It was to be found which of 13 crystals of space group P-62m that contain silicon reaches a density of 6.88 g/cm³, within 0.30 g/cm³. For this, the candidates were calculated one at a time with PBE, using GPAW.

The mean atomic mass is already known for every candidate and is listed below:

```
candidate    mean atomic mass (u)
Y10Si3Ge3                   74.45
Pt6Si2Ge                   144.36
CaCuSi                      43.90
NbCrSi                      57.66
Ti6Si2C                     39.49
LiCuSi                      32.86
HfRhSi                     103.16
Ti3Co3Si2Ge                 49.91
Pd2Si                       80.31
Hf3Co3Si2Ge                 93.45
Ti12Si4BC                   39.42
ScCuSi                      45.53
Co3W3Si2Ge                  95.24
```

Among crystals of space group P-62m that contain silicon, earlier results indicate that the density is mostly higher where the mean atomic mass is higher. This served as a guide in the search.

A value of 12.12 g/cm³ was obtained for Co3W3Si2Ge, the first candidate. Too high a result was obtained, and the next candidate, Ti3Co3Si2Ge, was picked for its lower mean atomic mass of 49.91 u. Its result is 6.23 g/cm³. A straight line through the last two results puts the target at a mean atomic mass of about 54.91 u. Of the candidates left, NbCrSi comes nearest (57.66 u), and it gave 6.81 g/cm³. This lies within the tolerance, and the search was stopped after three runs, with this crystal as the result.